Target: a basal-plane product of resistivity and mean free path of 9.54 ×10⁻¹⁶ Ω m² for TiCu (P4/nmm), within 0.02 ×10⁻¹⁶ Ω m². Setting: pressure. Method: r2SCAN in the unnamed plane-wave code. Calculations are available only at 0, 1.5, 3, 4.5 and 6 GPa.

The first run, at 0 GPa, gives 9.76 ×10⁻¹⁶ Ω m².

The search began at an end of the available settings. That result exceeds the target. The next candidate is 3 GPa, on the only side left. It yields 9.55 ×10⁻¹⁶ Ω m².

The tolerance is met, and the search ends here.